The goal is to find the biaxial strain in the (110) plane at which the in-plane stress for Zr3TiO8 (I-42m) comes to -2.31 GPa, within 0.20 GPa. I ran SevenNet-l3i5 calculations in SevenNet 0.13.0 at several settings. The calculations can only be done at -2, -1, +1 and +2 %. Any answer has to come from that set.

The first run, at -1 %, gives -0.82 GPa.

The current value is too high, and more stretching needs more tensile stress. That makes -2 % the sensible next step. It gave -2.44 GPa. That sits within the tolerance of the target, so no further runs are needed. Total: two runs.